# Determination of the pressure at which Co2PdRuGe2 (P-6m2) attains a specified lattice parameter c

At which pressure does the lattice parameter c of Co2PdRuGe2 (P-6m2) come to 5.14 Å, to within 0.01 Å? This is answered here by PET-OMat-S calculations using UPET 0.3.1. No settings other than 0, 5, 10 and 20 GPa are available for runs.

Starting at 0 GPa, the calculation yields 5.19 Å. Because pressure usually shortens the lattice parameters, a value that is too high indicates on which side the search should continue. Accordingly, 10 GPa is tried next, and 5.09 Å is obtained. The last two runs, joined by a straight line, put the target at roughly 5.0 GPa. The run is made at 5 GPa, the nearest available setting, and gives 5.14 Å. The tolerance is met, and no further runs are needed. In all, three runs were made.